# Adjusting pressure to reach a set lattice parameter a in H7C11N (P2_1/c)

The question was which pressure gave H7C11N (P2_1/c) a lattice parameter a of 8.9915 Å, within 0.0400 Å. It was answered with calculations using r2SCAN+D3(BJ) in the unnamed code. The workflow allowed runs at 0, 1, 2 and 4 GPa and at no other settings.

A first calculation was made at 0 GPa. The result was 9.4441 Å. The current value was too high, and pressure usually shortens the lattice parameters. Accordingly, 1 GPa was chosen as the next setting. Its run gave 9.1849 Å. The last two runs, joined by a straight line, pointed to about 1.7 GPa. At 2 GPa, the closest available setting, the result was 9.0022 Å. This value was accepted as within the tolerance, which ended the search.